Searching among crystals of space group P6/mmm for a given density

We now seek, among 16 crystals of space group P6/mmm, a crystal with a density of 3.284 g/cm³, allowing 0.400 g/cm³. The density is obtained with PBE in the unnamed code for one candidate after another.

The table below gives the mean atomic mass of each candidate, which is known beforehand.

```
candidate  mean atomic mass (u)
B3As4                     47.45
BaNa3                     51.58
CdTe                     120.00
Cs3Sc2Hf                 111.19
MoPb2                    170.12
Ga3As                     71.02
Si2Br3                    59.18
NaAu                     109.98
Mo                        95.95
Sr3ZnGa2                  77.95
Re2Sb                    164.73
MgSe3                     65.30
TiH5                       8.82
Ge2SbO3                   52.50
W3Si2                    121.54
AlIn3Sb2                 102.49
```

Earlier results for crystals of space group P6/mmm show that those with a higher mean atomic mass mostly have a higher density. This guides the choice of the next candidate.

For MgSe3, the first candidate, the calculation gives a density of 4.627 g/cm³.

The result lies above the target. We therefore turn to a crystal with a lower mean atomic mass, namely B3As4 (47.45 u), and obtain 3.244 g/cm³.

With this, the crystal that matches the target of 3.284 g/cm³ has been found.